For ZrTi2N3 (I4/mmm), the strain normal to the plane depends on the biaxial strain in the (001) plane. The aim is to find the setting that gives -0.5 % within a tolerance of 0.1 %, and PBE calculations in CP2K are used for this. The settings at which a calculation may be performed are restricted to -2, -1, +1 and +2 %.

The first run, at -2 %, gives 0.9 %. The next setting is fixed by the observation that a crystal that is stretched in a plane usually gets thinner across it. As the present value is too high, the run is made at -1 %. It gives 0.5 %. Since the last step did not go far enough, +1 % is tried next, in the same direction. The result is -0.5 %. This value is accepted, as it lies within the tolerance of the target.